## Matching a target mean nearest-neighbour distance within a set of crystals of space group R-3m

Which of 16 crystals of space group R-3m has a mean nearest-neighbour distance of 1.9528 Å, within 0.0400 Å? To find out, we calculate the mean nearest-neighbour distance for one candidate after another with r2SCAN in VASP. We already have the mean atomic mass for all candidates, and it is listed here.

| candidate | mean atomic mass (u) |
|---|---|
| Ir4SiGe | 144.9 |
| W2N | 127.2 |
| Sc2AlIn2N5 | 41.7 |
| ScInGeO | 62.1 |
| TiAl2B6 | 18.5 |
| LuOF | 70.0 |
| Hf2Nb3N5 | 70.6 |
| Al4C3 | 20.6 |
| ZnGeN2 | 41.5 |
| CdSnSe2 | 97.3 |
| Pd3Pb2Se2 | 127.4 |
| LiBiS2 | 70.0 |
| Sc3InN4 | 38.2 |
| CrAuO2 | 70.2 |
| NaPb | 115.1 |
| LiBi | 108.0 |

Among crystals of space group R-3m, a higher mean atomic mass has mostly gone together with a larger mean nearest-neighbour distance in earlier results. We use this to choose the next candidate.

A first calculation for NaPb gives a mean nearest-neighbour distance of 3.3561 Å. That is too high, so a crystal with a lower mean atomic mass is next: TiAl2B6, whose mean atomic mass is 18.5 u. It gives 1.9431 Å. This crystal therefore fulfils the search, which ends after two runs.